This entry records a search for the biaxial strain in its plane that brings the electron affinity of BiSbTe3 (single layer) to 5.14 eV, with a tolerance of 0.08 eV. Each run uses LDA in GPAW 26.7.0. Runs can be carried out at 0, +1.5, +3 and +6 %, and nowhere in between.

The first run, at 0 %, gives 4.51 eV. A value below the target from the first run, taken at an end of the range, leaves only one direction open. Next in that direction is +1.5 %, with a result of 4.75 eV. A straight line through the last two runs reaches the target at about +3.9 %. The nearest available setting is +3 %, which gives 4.98 eV. The change was in the right direction but insufficient. At +6 %, further along, the result is 5.40 eV. The search ends without a match. Settings +3 % and +6 % are neighbours whose results bracket 5.14 eV, yet both fall outside the tolerance. Of the two, +3 % comes closest at 4.98 eV. Linear interpolation puts the target at roughly +4.1 %.